A search was made for the thickness of a film with (111) faces at which the mean nearest-neighbour distance of Ca2Si (antifluorite) equals 3.0610 Å to within 0.0001 Å, using PET-OMAD-S as implemented in UPET. Calculations are available only at 4.1, 8.3, 12.4 and 16.6 Å, so the search is confined to these settings.

At 8.3 Å, the initial run yields 3.0627 Å.

To learn how the value responds, a second run at 12.4 Å follows the first, too high, result. It gives 3.0611 Å.

This lies within the tolerance, and the search ended there.